The task is to set the biaxial strain in the (0001) plane so that the mean nearest-neighbour distance of Al3Ga5Se8 (P3m1) is 2.447 Å, give or take 0.002 Å. We use PET-OMat-S+D3(BJ) calculations in UPET. The runs are limited to -2, -1, 0, +1 and +2 %.

The first run is at 0 %. It gives 2.467 Å.
The result was too high, so the setting had to change. From physics, stretching a crystal usually moves its atoms apart. This points to -2 %, which gave 2.448 Å.
This result is within the tolerance. The search took two runs in total.